## A search over the biaxial strain in its plane for a chosen band gap of BiSbTe3 (single layer)

At which biaxial strain in its plane does the band gap of BiSbTe3 (single layer) reach 0.366 eV, within 0.020 eV? We answer this with a series of PBEsol calculations in GPAW. Only the settings 0, +1.5, +3 and +4.5 % were available for the calculations, and any answer must be drawn from them.

The search opens with a run at +1.5 %, which gives 0.604 eV.

This is too high, and a single run does not show which way to go, so a second run is made at 0 %. It gives 0.739 eV.

The straight line through the two latest points crosses the target at about +4.1 %, and the nearest available setting, +4.5 %, yields 0.360 eV.

That is close enough to the target of 0.366 eV, and the search is complete after three runs.